## Candidates for a target density among crystals that contain oxygen

This memo records a search among 10 crystals that contain oxygen for a density of 5.47 g/cm³ within 0.20 g/cm³, calculating one candidate at a time with BLYP+D4 in the unnamed code. Each candidate's mean atomic mass is available in advance, as listed:

```
candidate,structure,mean atomic mass (u)
FeO,rock salt,36
KTaO3,cubic perovskite,54
MgO2,Pa-3,19
TiO2,I4_1/amd,27
HfO2,P2_1/c,70
SnO2,fluorite,50
NaCoO2,R-3m,28
MgO,rock salt,20
SrO,rock salt,52
CdO,rock salt,64
```

For crystals that contain oxygen, earlier results show that those with a higher mean atomic mass mostly have a higher density. The next candidate is chosen on this basis.

The first candidate is TiO2, with a density of 3.83 g/cm³. To raise the value, a crystal with a higher mean atomic mass is taken: FeO, at 36 u. Its result is 6.03 g/cm³. By a linear estimate from the last two results, the target lies at a mean atomic mass near 34 u. NaCoO2, at 28 u, is the closest remaining candidate and gives 4.94 g/cm³. The mean atomic mass window set by the results and the search rule, 28 u to 36 u, contains no untried candidate, so the search ends without a match. The closest result was for NaCoO2, which gave 4.94 g/cm³.